A crystal of specified volume per atom from crystals of two elements

r2SCAN+D4 calculations in VASP, one candidate at a time, seek a volume per atom of 6.5 Å³ (within 0.8 Å³) among 10 crystals of two elements.

Each candidate's mean atomic mass is known beforehand and listed below.

| candidate | structure | mean atomic mass (u) |
|---|---|---|
| Be2C | antifluorite | 10.0 |
| NbH | I4/mmm | 47.0 |
| SnSe | rock salt | 98.8 |
| ZnPt | P4/mmm | 130.2 |
| MoSe2 | P6_3/mmc | 84.6 |
| PbTe | rock salt | 167.4 |
| InPd | rock salt | 110.6 |
| YTe | rock salt | 108.3 |
| BAs | CsCl type | 42.9 |
| PbSe | rock salt | 143.1 |

The choice is guided by earlier results for crystals of two elements: where the mean atomic mass is higher, the volume per atom is mostly larger as well.

The search starts with ZnPt, whose volume per atom comes out as 14.1 Å³. Since the value is too high, the search moves to a lower mean atomic mass: MoSe2 (84.6 u), giving 20.8 Å³. MoSe2 moved the result away from the target, so the mean atomic mass is not the only factor. The search continues. To bring the value down, BAs with a lower mean atomic mass (42.9 u) is calculated next: 12.4 Å³. By a straight line through the last two results, the target lies at a mean atomic mass of about 13.6 u. Be2C (10.0 u) is nearest and yields 6.7 Å³. The value falls inside the tolerance, so the search stops with this crystal.